The task is to find the biaxial strain in the (001) plane that brings the volume per atom of CaMnBiAs (I4/mmm) to 24.9 Å³ within 0.1 Å³. I use PBE in VASP for each run. Runs are only possible at 0, +1.5, +3 and +4.5 %.

At 0 % I obtain 24.5 Å³.

With the value too low, I use the fact that stretching a crystal usually gives it more volume and pick +1.5 % next. This gives 24.9 Å³.

This satisfies the tolerance, so no further run is needed.